PBEsol calculations in the unnamed plane-wave code are used to identify, among 11 point defects in crystals that contain sulfur, a crystal whose change in volume per atom equals 4.32 % within 0.20 %. One candidate is calculated at a time.

Values of the distance to the site's neighbours from earlier calculations are given below for all candidates.

| candidate | crystal structure | defect | mean distance to neighbours (Å) |
|---|---|---|---|
| Sr2ZnCu2S2O2 | I4/mmm | 10% Cl | 2.983 |
| Zn5HgSeS5 | P3m1 | Te-doped, cell of 48 atoms | 2.550 |
| Se3S | P3_121 | As-doped, cell of 36 atoms | 2.476 |
| Sn3Te2S | P-3m1 | I-doped, cell of 24 atoms | 3.259 |
| ZnS | P6_3mc | Mn-doped, cell of 36 atoms | 2.354 |
| AlAgSeS | R3m | Sb-doped, +3% biaxial strain in the (0001) plane, cell of 28 atoms | 2.696 |
| Mg2SeS | R3m | Cl-doped, cell of 32 atoms | 2.626 |
| Zn5TeSe2S2 | Imm2 | Sb-doped, cell of 30 atoms | 2.543 |
| V5S4 | I4/m | Sn-doped, cell of 27 atoms | 2.629 |
| Zn3HgS4 | Pm | Sb-doped, +2% biaxial strain in the (010) plane, cell of 32 atoms | 2.572 |
| PtS | P4_2/m | Sb-doped, cell of 32 atoms | 2.627 |

Candidates are selected on the basis that, for point defects in crystals that contain sulfur, earlier results mostly link a larger distance to the site's neighbours with a larger change in volume per atom. A value of 0.80 % is obtained for Sb-doped Zn3HgS4, the first candidate. The value falls short of the target, so a candidate with a larger distance to the site's neighbours is chosen. For Sr2ZnCu2S2O2 with 10% Cl (2.983 Å), 4.41 % is obtained. The target of 4.32 % is thus met by this crystal, and no further candidates were examined.